We seek the strain along [1-100] under uniaxial stress at which Ti (P6/mmm) has a transverse strain of -0.7 %, to within 0.1 %. The transverse strain is calculated with PET-MAD-S 1.6 using UPET. Consider only -2.4, -1.2, +1.2 and +2.4 %, since runs at any other setting are not possible here.

We begin at -2.4 % and obtain 0.6 %. The current result is too high. It is known that a crystal that is stretched in one direction usually shrinks across it. The search therefore moves to -1.2 %, which gives 0.3 %. The line through the two most recent results meets the target at roughly +2.8 %. Rounded to an available setting, this is +2.4 %, giving -0.6 %. This lies within the tolerance, and the search ends.